### Finding the pressure that gives ZnCdO2 (I4_1/amd) the wanted mean nearest-neighbour distance

Here the target is a mean nearest-neighbour distance of 2.080 Å for ZnCdO2 (I4_1/amd), within 0.001 Å, and the quantity we vary is the pressure. Calculations are done with PBEsol in VASP. Keep in mind that calculations are available only at 0, 2.5, 5 and 10 GPa, so the answer has to be one of these settings.

At 2.5 GPa, the first calculation yields 2.088 Å. So far the result is too high. Recall that pressure usually brings the atoms closer together. Following that, we try 10 GPa next and obtain 2.066 Å.

Drawing a straight line through the last two results, we expect the target at about 5.2 GPa. The nearest setting we can use is 5 GPa, and it gives 2.080 Å. The target is met within the tolerance, and the search is complete.